## Matching a wanted work function within films with (100) faces that contain silicon

Which of 12 films with (100) faces that contain silicon has a work function of 2.9 eV, within 0.1 eV? We calculate the work function one candidate at a time with r2SCAN in the unnamed code.

Known values of the mean nearest-neighbour distance, from earlier calculations, are as follows:

```
candidate,crystal structure,film,mean nearest-neighbour distance (Å)
HfCo2Si2(100),I4/mmm,3.7 Å,2.30
BaPdSiGe2(100),I4mm,6.8 Å,2.68
ZrSi(100),Pnma,13.9 Å,2.58
HfTiSi3Ge(100),C2,8.6 Å,2.56
Pt6Si3GeSn2(100),–,"8 Å, Sn at the surface",2.47
ThOs2Si2(100),I4/mmm,4.2 Å,2.48
LuRu2Si2(100),I4/mmm,8.3 Å,2.48
ZrTiSi2(100),P2_1/m,15.4 Å,2.55
Ni4PdSi2Ge(100),–,"9 Å, Pd at the surface",2.30
BaPt4Si4(100),I4/m,12.7 Å,2.47
YIr2Si2(100),I4/mmm,12.0 Å,2.50
Hf2Si(100),I4/mcm,13.0 Å,2.70
```

Among films with (100) faces that contain silicon, a larger mean nearest-neighbour distance has mostly gone with a smaller work function in earlier results, and the search uses this as a guide.

Starting with ZrTiSi2(100), we obtain 3.5 eV. The result exceeds the target. We move to a larger mean nearest-neighbour distance and take Hf2Si(100) (2.70 Å), which yields 2.9 eV. That meets the target of 2.9 eV within the tolerance. The search ends here, after two runs.